### Tuning the mean nearest-neighbour distance of LiH (rock salt) through the pressure

Target: a mean nearest-neighbour distance of 1.88 Å for LiH (rock salt), within 0.01 Å. The pressure is varied in PBE runs with CP2K. Runs are possible only at 0, 5, 10 and 20 GPa.

Starting at 0 GPa gives 2.02 Å. Pressure usually brings the atoms closer together. With the current value too high, the next setting is 5 GPa, which yields 1.94 Å.

A straight line through the two latest runs hits the target at about 8.8 GPa. At 10 GPa, the nearest available setting, the result is 1.89 Å. The run at 10 GPa gives 1.89 Å, which meets the target of 1.88 Å.